I want to know at what biaxial strain in the (0001) plane the in-plane stress of ZrSnSe4 (P-3m1) comes to -1.4 GPa, within 0.3 GPa, and I determine this from r2SCAN+D3(BJ) calculations run in GPAW. My runs are limited to -2, -1, +1 and +2 %.

Starting point: +1 %, with a result of 1.3 GPa.

The value so far is too high. Since more stretching needs more tensile stress, I moved to -1 %, which gave -1.5 GPa. That meets the target within tolerance. I ended the search after two runs.